The task is to determine the biaxial strain in the (0001) plane that brings the mean nearest-neighbour distance of PtSnS4 (P-3m1) to 2.4754 Å within 0.0010 Å. All runs use PBE+D3(BJ) in VASP 6.6.1. Runs are available only at the following settings: -1, 0, +1 and +2 %.

A first calculation at 0 % returns 2.4846 Å. Status: too high. Because stretching a crystal usually moves its atoms apart, the search moves to -1 %, which yields 2.4759 Å. This satisfies the tolerance, so no further runs are needed. Total: two runs.